Setting the density of CrNiAs2 (P-3m1) by biaxial strain in the (0001) plane

We need the biaxial strain in the (0001) plane that brings the density of CrNiAs2 (P-3m1) to 7.542 g/cm³, within 0.006 g/cm³. Runs are made with PBEsol in VASP 6.6.1. We can run at -0.5, 0, +0.5 and +1 % and at no other setting.

The first run is at -0.5 %. It gives 7.584 g/cm³. The value so far is too high. Since stretching a crystal usually lowers its density, the next setting is +0.5 %. It gives 7.504 g/cm³. The last two points, joined by a straight line, hit the target near +0.02 %. Next run: 0 %. Result: 7.544 g/cm³. The target was 7.542 g/cm³. This result is within the tolerance, so the search stops.